## Selecting among crystals with the half-Heusler structure by minimum optical phonon frequency

The candidates are 8 crystals with the half-Heusler structure, and the target is a minimum optical phonon frequency of 108 cm⁻¹, within 2 cm⁻¹. Calculations with PET-OMat-S in UPET treat them one at a time. The following table collects the mean nearest-neighbour distance of each candidate from earlier calculations.

\begin{tabular}{lr}
\hline
candidate & mean nearest-neighbour distance (Å) \\
\hline
LuPtBi & 2.89 \\
ScPtSb & 2.77 \\
HfGaAu & 2.71 \\
MgZnSn & 2.80 \\
HfPtSi & 2.64 \\
LaPtSb & 2.97 \\
YPtSb & 2.86 \\
LuPtSb & 2.83 \\
\hline
\end{tabular}

Within crystals with the half-Heusler structure, those with a larger mean nearest-neighbour distance have mostly shown a lower minimum optical phonon frequency in earlier results, and the selection follows this rule.

First, HfPtSi is calculated, giving a minimum optical phonon frequency of 178 cm⁻¹.

A value that is too high calls for a larger mean nearest-neighbour distance, so LuPtBi, whose mean nearest-neighbour distance is 2.89 Å, is calculated next, giving 113 cm⁻¹.

With the result above the target, the search moves to a larger mean nearest-neighbour distance and takes LaPtSb (2.97 Å), which gives 84 cm⁻¹.

At this point the search is closed without a result. Its guiding rule and the values obtained so far require mean nearest-neighbour distance between 2.89 Å and 2.97 Å. The untried candidates all lie outside this window. The nearest computed value was LuPtBi's, at 113 cm⁻¹.